For CrCo2Pd3O6 (C2/m), the biaxial strain in the (001) plane giving a volume per atom of 10.128 Å³ within 0.020 Å³ is located by calculations with PBEsol in the unnamed code. Runs can be performed at -1.5, -0.75, 0, +0.75 and +1.5 %, and at no other setting.

Starting at 0 %, the calculation returns 10.336 Å³. It is known that stretching a crystal usually gives it more volume. As the value was too high, the search moved to -0.75 %, and the result was 10.226 Å³.

A linear estimate based on the last two runs points to about -1.42 %, and the nearest available setting, -1.5 %, yields 10.116 Å³. This lies within the tolerance of the target value, and the search ends here.